Crystals that contain zinc: screening for a target formation energy

We calculate the formation energy of 12 crystals that contain zinc one by one with r2SCAN+rVV10 in the unnamed code until one reaches -1.519 eV/atom within 0.070 eV/atom.

The candidates and their mean nearest-neighbour distances, known from earlier calculations, appear in the table.

```
candidate	mean nearest-neighbour distance (Å)
Zn3Sn5O8 (P4mm)	2.0603
Mg2ZnSn5O8 (Pmm2)	2.0564
Zn2CdO3 (Cmc2_1)	1.9981
ZnSi4PbN2 (P-6m2)	2.2507
ZnBe6Ni (R-3m)	2.1845
MgZn2Sn5O8 (Pmm2)	2.0579
ZnSn4PbN2 (P-6m2)	2.5971
ZnSn3O4 (Amm2)	2.0885
ZnCd5O6 (P31m)	2.0898
ZnCd2O3 (Cmc2_1)	2.0311
Ti4ZnPbN2 (P-6m2)	2.2883
ZnGe4PbN2 (P-6m2)	2.3565
```

The search relies on earlier results for crystals that contain zinc, in which a larger mean nearest-neighbour distance mostly comes with a higher formation energy.

First we calculate Mg2ZnSn5O8 and obtain -1.643 eV/atom. Too low. We therefore turn to ZnSn3O4, whose mean nearest-neighbour distance is larger at 2.0885 Å, and obtain -1.367 eV/atom. We are above the target and move to a smaller mean nearest-neighbour distance: MgZn2Sn5O8, at 2.0579 Å, yields -1.485 eV/atom. With this result the crystal matches -1.519 eV/atom, and the search stops after three runs.